We screen 11 crystals that contain hafnium for a formation energy of -2.7393 eV/atom, with a tolerance of 0.1000 eV/atom. Each calculation uses PBEsol in VASP 6.6.1 and treats a single candidate. The table gives the mean nearest-neighbour distance of the candidates, taken from earlier calculations.

\begin{tabular}{lrr}
\hline
candidate & structure & mean nearest-neighbour distance (Å) \\
\hline
HfTiSiN & R3m & 2.27 \\
MgHfN2 & I-42d & 2.06 \\
KLaZrHfO6 & F-43m & 2.22 \\
HfNiBi2O6 & R3 & 2.10 \\
ZrHfSi2 & Pmmm & 2.72 \\
Hf2Al2O7 & C2/m & 1.81 \\
ZrHfSiGeS2 & P-4m2 & 2.60 \\
HfSnO4 & P2/c & 2.04 \\
Hf2Si2PI & P4mm & 2.66 \\
HfTi3Ni4Si4 & P-43m & 2.40 \\
Zr3Hf3Si2O16 & F222 & 1.90 \\
\hline
\end{tabular}

The choice of candidates follows a trend in earlier results for crystals that contain hafnium. There, a larger mean nearest-neighbour distance mostly comes with a higher formation energy.

HfTiSiN is calculated first. The result is -1.1922 eV/atom. This exceeds the target. The next candidate has a smaller mean nearest-neighbour distance. We choose Hf2Al2O7, with 1.81 Å, which yields -3.1655 eV/atom. The last two results define a straight line. It meets the target at a mean nearest-neighbour distance of roughly 1.91 Å. We take Zr3Hf3Si2O16 (1.90 Å), the nearest candidate left, and obtain -3.4130 eV/atom. The result for Zr3Hf3Si2O16 moved away from the target, against the rule of thumb. The mean nearest-neighbour distance is therefore not the only factor. The search continues. Since the value is below the target, we try HfNiBi2O6, with a larger mean nearest-neighbour distance of 2.10 Å. This gives -1.8197 eV/atom. Fitting a straight line to the last two results gives a mean nearest-neighbour distance of about 1.98 Å. Of the candidates left, HfSnO4 lies closest with 2.04 Å. The calculation returns -2.6964 eV/atom. The target, -2.7393 eV/atom, is thus met by this crystal. In total the search took five runs.